The aim is to find, among 10 crystals that contain beryllium, a crystal whose density is within 0.080 g/cm³ of 2.374 g/cm³. Each candidate is calculated in turn with SCAN in VASP. The table gives the known mean atomic mass of each candidate.

```
candidate           mean atomic mass (u)
BeS (zinc blende)                  20.54
Be2SeS (P-4m2)                     32.26
Be2TeSe (P-4m2)                    56.15
ZnBeSn2As4 (I-42m)                 76.44
ZnBeS2 (P-4m2)                     34.63
BeTe (zinc blende)                 68.31
Be2Cd2Te3Se (R3m)                  88.08
Na2Be2SbAs (P-6m2)                 43.45
BeTe (NiAs type)                   68.31
MgBe2As2 (P-3m1)                   38.43
```

Since earlier results for crystals that contain beryllium show that a higher mean atomic mass mostly goes with a higher density, the choice follows this trend.

The search begins with Be2TeSe, with a density of 4.725 g/cm³.

Too high. The next candidate has a lower mean atomic mass: Be2SeS, at 32.26 u, gives 3.414 g/cm³.

This is too high, so a crystal with a lower mean atomic mass follows: BeS (20.54 u), which gives 2.377 g/cm³.

It is thus the crystal sought, identified after three runs.